At which strain along [001] under uniaxial stress does TiAlRu (Amm2) reach a uniaxial stress of 3.09 GPa, within 0.60 GPa? We determine this by rev-vdW-DF2 calculations with CP2K. Each run must use one of the settings -3, -1.5, +1.5 and +3 %. Other settings are not available.

The starting point is -1.5 %, with a result of -2.85 GPa.

Known from physics: more stretching needs more tensile stress. With the current value too low, the search moves to +1.5 % and obtains 2.71 GPa.

The result is within the tolerance, which completes the search. In total we made two runs.